The question here is which share of Ti replaced by Zr sets the lattice parameter a of TiO2 (I4_1/amd) to 4.0059 Å, within 0.0100 Å, and we answer it with PBEsol calculations in Quantum ESPRESSO 7.5. Calculations are possible at 0, 25, 50, 75 and 100 % and at no intermediate or further settings.

At 75 %, the first run yields 3.9394 Å.

The result falls short of the target, but one run alone does not indicate the direction. A second run at 25 % gives 3.8244 Å.

The result moves away from the target. A run on the other side, at 100 %, gives 3.9998 Å.

With this value inside the tolerance, no further run is needed.